Which biaxial strain in the (001) plane gives NiCu (I4_1/amd) a mean nearest-neighbour distance of 2.5191 Å, within 0.0004 Å? Calculations with EAM, carried out in LAMMPS 22 Jul 2025, settle this. No settings other than 0, +0.75, +1.5 and +2.25 % can be run.

The first setting tried is 0 %. It gives 2.5246 Å. The first run used an extreme setting, and its value was too high. Only settings on one side therefore remain. The next run uses +0.75 %. It gives 2.5217 Å.

A linear estimate from the last two results points to about +1.42 %. The closest setting that can be used is +1.5 %. It yields 2.5190 Å. The target of 2.5191 Å is thus met within the tolerance. The search ends after three runs.